**Choice of biaxial strain in its plane for a target band gap of Pt2Se3S (single layer)**

For Pt2Se3S (single layer), the biaxial strain in its plane giving a band gap of 1.217 eV (within 0.020 eV) is determined by PBE calculations in Quantum ESPRESSO 7.5. Calculations are available only at 0, +1.2, +2.4 and +4.8 %.

The run at 0 % comes first and gives 1.361 eV. With the value of the first run too high at the extreme setting, the search can proceed in one direction only. It continues with +1.2 %, giving 1.291 eV.

A linear estimate from the last two runs gives about +2.5 %. The closest setting available is +2.4 %, which yields 1.209 eV. The result meets the target of 1.217 eV within tolerance, so the search stops here, after three runs.

Summary of all runs in order of execution:

\begin{tabular}{lr}
\hline
strain (\%) & band gap (eV) \\
\hline
0 & 1.361 \\
1.2 & 1.291 \\
2.4 & 1.209 \\
\hline
\end{tabular}